The target was a mean nearest-neighbour distance of 2.494 Å for Ga3Co2Ir (P4/mmm), with a tolerance of 0.002 Å, and the setting to find was the pressure. All runs used PBEsol in VASP. Runs were possible at 0, 3, 6 and 9 GPa and at no other settings.

Starting at 6 GPa, I got 2.471 Å. With the result too low, I used the fact that pressure usually brings the atoms closer together to pick the side of the next step. 3 GPa gave 2.482 Å. The last two runs, joined by a straight line, pointed to about −0.3 GPa. The closest setting I could use was 0 GPa, and it gave 2.493 Å. That matched the target of 2.494 Å within the tolerance, so I stopped.